The biaxial strain in the (10-10) plane is sought at which the density of Al3Ga5As4P4 (R3m) comes to 3.90 g/cm³ (tolerance 0.01 g/cm³). Method: MACE-MPA-0 in MACE. The search is restricted to the settings -1, 0, +1 and +2 %.

At 0 %: 4.00 g/cm³.
The value is too high. Since stretching a crystal usually lowers its density, the next setting is +2 %, which gives 3.90 g/cm³.
This lies within the tolerance. Done after two runs.